At which biaxial strain in the (0001) plane does Mg (hcp) have a density of 1.77 g/cm³, within 0.01 g/cm³? To be answered by PBEsol calculations in VASP 6.6.1. Runs are available only at -2, -1, 0, +1 and +2 %.

Initial setting −1 %, result 1.82 g/cm³.

+1 % was chosen next because stretching a crystal usually lowers its density and the value so far is too high. It gives 1.77 g/cm³. Result 1.77 g/cm³ at +1 %, within tolerance. Search ends.